### MgO (rock salt): finding the share of Mg replaced by Zn that gives the wanted linear thermal expansion coefficient at 300 K

This search looks for the share of Mg replaced by Zn giving MgO (rock salt) a linear thermal expansion coefficient at 300 K of 16.08 ×10⁻⁶/K, with a tolerance of 0.40 ×10⁻⁶/K. Each run is a PET-OMAD-S calculation in UPET 0.3.1. Worth bearing in mind that runs are limited to 0, 25, 50, 75 and 100 %.

Starting at 25 %, the result is 12.09 ×10⁻⁶/K. The result falls short of the target, but one run alone says nothing about the direction, so 75 % is tried next and gives 16.34 ×10⁻⁶/K. That is near enough to 16.08 ×10⁻⁶/K. Search finished after two runs. For the record, interpolation gives about 71.9 % as the setting for exactly 16.08 ×10⁻⁶/K.